For Sr2MgWO6 (I4/m), the biaxial strain in the (001) plane is varied until the mean nearest-neighbour distance reaches 2.0699 Å within 0.0010 Å. Each run is a PBE calculation in VASP. At present, the runs are limited to -3, -2, -1 and 0 %.

First, at 0 %: 2.0915 Å.

The value so far is too high. Since stretching a crystal usually moves its atoms apart, the next run uses −1 %, which gives 2.0844 Å.

Drawing a straight line through the last two results puts the target near −3.0 %. The closest setting on offer, −3 %, gives 2.0705 Å.

This is within the tolerance, so the search ends here.